Calculations with PBEsol in VASP tell us at which biaxial strain in the (0001) plane the volume per atom of Co2NiCu2 (R3m) equals 10.504 Å³ within 0.010 Å³. The available runs use -1.5, -1, -0.5 and 0 %, and nothing lies in between.

The search begins at 0 %, which gives 10.724 Å³.

At this point the value is too high. The next run uses -1 %, because stretching a crystal usually gives it more volume, and it gives 10.575 Å³.

From a straight line through the last two points, the target lies at about -1.48 %. The nearest setting, -1.5 %, gives 10.501 Å³.

With this value inside the tolerance, no further run is needed.